Finding the strain along [0001] under uniaxial stress that gives CoNiTe2 (P-3m1) the wanted density

The goal is to find the strain along [0001] under uniaxial stress at which the density for CoNiTe2 (P-3m1) comes to 8.53 g/cm³, within 0.01 g/cm³. I ran SevenNet-l3i5 calculations in SevenNet at several settings. For reference, the setup only allows runs at -2, -1, 0, +1 and +2 %.

First run: 0 %, giving 8.60 g/cm³.

As the value is too high and stretching a crystal usually lowers its density, the search shifts to +1 %. That run gave 8.57 g/cm³.

The linear estimate from the last two runs is about +2.3 %. I used the nearest available setting, +2 %, and got 8.53 g/cm³.

That's within the tolerance, so the search is done.